The task is to find the pressure at which the mean nearest-neighbour distance of ZrSi3Ge2C2 (P3m1) reaches 2.070 Å, within 0.003 Å. We answer this with PBEsol calculations in VASP 6.6.1. The settings we are able to run are 0, 5, 10 and 15 GPa, and no others.

Our starting point is 0 GPa, with a result of 2.128 Å.
It helps to remember that pressure usually brings the atoms closer together. Our value is too high, so 5 GPa is the next setting on the right side, and it gives 2.106 Å.
Drawing a straight line through the last two results, the target lies near 13.2 GPa. The nearest available setting, 15 GPa, gives 2.071 Å.
We stop at 15 GPa, where the value of 2.071 Å meets the target. In total we made three runs.

All runs from this page are collected below, in the order in which they were done.

```
pressure (GPa)  mean nearest-neighbour distance (Å)
0                                             2.128
5                                             2.106
15                                            2.071
```